# Biaxial strain in the (0001) plane and the in-plane stress of AlInP2 (P3m1)

GFN1-xTB calculations in tblite locate the biaxial strain in the (0001) plane that gives AlInP2 (P3m1) an in-plane stress of -2.209 GPa, within 0.200 GPa. We can run calculations only at -1.6, -0.8, +0.8 and +1.6 %.

The search begins at -0.8 %, which gives -1.133 GPa.

The current result is too high, and more stretching needs more tensile stress. The search therefore tries -1.6 % next and obtains -2.330 GPa.

That result meets the tolerance, and the search ends after two runs.

An interpolation between runs puts the exact value of -2.209 GPa near -1.519 %.